This entry searches 13 films that contain aluminium for a band gap of 1.950 eV within 0.080 eV, calculating one candidate at a time by r2SCAN in the unnamed plane-wave code.

For each candidate, the table gives its mean nearest-neighbour distance from earlier calculations.

```
candidate           crystal structure                    film  mean nearest-neighbour distance (Å)
AlGaInAs3(10-10)               P6_3mc                   3.5 Å                                2.431
Th4AlGa(101)                        –  9 Å, Ga at the surface                                3.037
Al2Cu(110)               antifluorite                  16.4 Å                                2.475
Li3AlGa2Se3S3(010)                 Cm                  16.5 Å                                2.410
Al2GaAsP2(010)                   Imm2                   7.8 Å                                2.352
Ti4Al5Ag(110)                  P4/mmm                   6.0 Å                                2.770
AlGa2In2Sb5(11-20)                R3m                   4.5 Å                                2.665
NbAl5(10-10)                   P6_322                  13.0 Å                                2.733
AlAgHg2S4(100)                  I-42m                   8.6 Å                                2.318
AlGaO3(100)                      C2/m                  11.9 Å                                1.802
AlGaAsP(010)                       Cm                  17.7 Å                                2.375
Al3CoRu2(100)                    Cmmm                   4.1 Å                                2.492
AlGaBAs3(11-20)                  P3m1                   3.8 Å                                2.188
```

In earlier results for films that contain aluminium, crystals with a larger mean nearest-neighbour distance mostly had a smaller band gap. I rely on this when picking the next candidate. Beginning with Ti4Al5Ag(110), I get 0.000 eV. Too low. I therefore pick AlAgHg2S4(100), whose mean nearest-neighbour distance is smaller at 2.318 Å, and obtain 1.790 eV. The result stays under the target, so the next candidate should have a smaller mean nearest-neighbour distance. For AlGaBAs3(11-20), with 2.188 Å, I get 1.939 eV. This is the crystal I was looking for.